Search for a target mean nearest-neighbour distance among crystals of space group P4/mmm

Calculations with PBE+D3(BJ) in CP2K were used to find which of 10 crystals of space group P4/mmm has a mean nearest-neighbour distance of 3.2134 Å, within 0.0600 Å. We calculated one candidate at a time. The following table lists the mean atomic mass, which is known for every candidate.

| candidate | mean atomic mass (u) |
|---|---|
| Li2AgN | 34 |
| KLiI2 | 75 |
| Lu2SeS | 115 |
| RbNaSn2I6 | 111 |
| NaLiCl2 | 25 |
| BaSrF4 | 50 |
| RbKSn2I6 | 112 |
| Ba2SrPbO | 117 |
| LiGaO2 | 27 |
| InCu6Sn | 77 |

Among crystals of space group P4/mmm, a higher mean atomic mass mostly goes with a larger mean nearest-neighbour distance, according to earlier results. We use this to guide the search.

For the first candidate, BaSrF4, the mean nearest-neighbour distance came out as 2.5937 Å. The last result fell short of the target. We therefore moved to a higher mean atomic mass and calculated RbNaSn2I6 (111 u), obtaining 3.3742 Å. Since the value was above the target, we chose a crystal with a lower mean atomic mass. The choice was InCu6Sn, at 77 u, which gave 2.7003 Å. After three runs, no candidate met the search criterion. The values obtained, together with the selection rule, place the mean atomic mass of the sought crystal between 77 u and 111 u. No remaining untested crystal has a mean atomic mass in that range. The nearest value, 3.3742 Å, was obtained for RbNaSn2I6.